The band gap is to be 1.990 eV, within 0.080 eV, for one of 12 crystals of space group P-4m2. Candidates are calculated singly with WC, using GPAW.

Earlier calculations give the volume per atom of each candidate, listed below.

| candidate | volume per atom (Å³) |
|---|---|
| KInSe2 | 34.18 |
| GaAlSb2 | 28.81 |
| LuTaO4 | 11.06 |
| HfSnO4 | 11.22 |
| SiGeSn2C4 | 13.37 |
| HfSn3O8 | 11.27 |
| Ge3Sn | 25.74 |
| In3AgAs2Se2 | 27.78 |
| GeSnC2 | 13.87 |
| GaAlN2 | 11.17 |
| SiGe2Sn | 24.74 |
| GaInAs2 | 25.50 |

Among crystals of space group P-4m2, a larger volume per atom has mostly gone with a smaller band gap in earlier results, and we use this to choose.

We begin with GaAlSb2, which gives 0.420 eV.

Below target, so the next candidate has a smaller volume per atom. This is GeSnC2, at 13.87 Å³, giving 1.259 eV.

The result is too low, so a crystal with a smaller volume per atom comes next: LuTaO4, with a volume per atom of 11.06 Å³. It gives 2.037 eV.

The result agrees with the target of 1.990 eV within the tolerance, so this is the crystal sought.